Hunting through crystals that contain aluminium for a target volume per atom

I had 11 crystals that contain aluminium and wanted one with a volume per atom of 9.1 Å³, give or take 0.6 Å³. Using r2SCAN in the unnamed plane-wave code, I calculated the volume per atom for one candidate after another.

The table gives the mean atomic mass of each candidate, which I knew beforehand:

| candidate | mean atomic mass (u) |
|---|---|
| ScAl2GaAs4 (P4/mmm) | 58.54 |
| Al6Sb3AsP2 (P31m) | 55.34 |
| ScAlO3 (C2/c) | 23.99 |
| AlWCN (P3m1) | 59.21 |
| Zr3Al3NiCu2 (P-62m) | 60.04 |
| Mn3AlCo4 (Im-3m) | 53.44 |
| Zn2AlAgTe4 (I-42m) | 97.00 |
| Al10Cu3PtRh (Pm) | 50.56 |
| AlGa3Sb3As (Amm2) | 84.54 |
| AlInP2 (R3m) | 50.94 |
| Al10Co3PtRh (Pm) | 49.64 |

Earlier results for crystals that contain aluminium show that those with a higher mean atomic mass mostly have a larger volume per atom, and I used this to guide my choice. I began with ScAl2GaAs4 and got 19.1 Å³. Since the value is too high, I chose ScAlO3, with a mean atomic mass of 23.99 u, which is lower. The result is 9.4 Å³. So this is the crystal the search was meant to find.